Which of 8 crystals of space group P3m1 has a volume per atom of 11.274 Å³, within 0.800 Å³? To answer this, the volume per atom is computed for each candidate in turn, with PBEsol in Quantum ESPRESSO.

For each candidate, the mean atomic mass is known in advance. The values are:

```
candidate    mean atomic mass (u)
Ti3VAl2N2                   34.57
AlIn5Sb6                   110.97
Al3NiRhIr                   72.46
Mn3Cu3Sb2As                 74.88
Ni5Pt3Si4                   82.59
B3As2N                      32.71
Si2Sn3Pb3                  129.24
MgCdNF                      42.43
```

Among crystals of space group P3m1, earlier calculations indicate that those with a higher mean atomic mass generally also have a larger volume per atom, and the selection was made on this basis.

The first candidate is Al3NiRhIr, with a calculated volume per atom of 12.887 Å³.

The value exceeds the target. The next candidate therefore has a lower mean atomic mass: Ti3VAl2N2, at 34.57 u, which gives 12.478 Å³.

This result is too high, so a crystal with a lower mean atomic mass is taken next: B3As2N, with 32.71 u. It gives 11.053 Å³.

Its value lies within the tolerance, and it is thus the crystal sought.